I ask at which pressure the density of ZnSnO2 (Pm) reaches 6.530 g/cm³, within 0.060 g/cm³, and answer this with r2SCAN+D3(BJ) calculations in VASP 6.6.1. Only the settings 0, 4, 8, 12 and 16 GPa could be computed, so the answer has to be chosen from among them.

The initial run at 0 GPa gives a value of 6.113 g/cm³.

At this point my result was too low. It is known that pressure raises the density, so the next setting I chose was 4 GPa, and it yielded 6.508 g/cm³. This matches the target of 6.530 g/cm³ within the tolerance, so I stopped the search after two runs.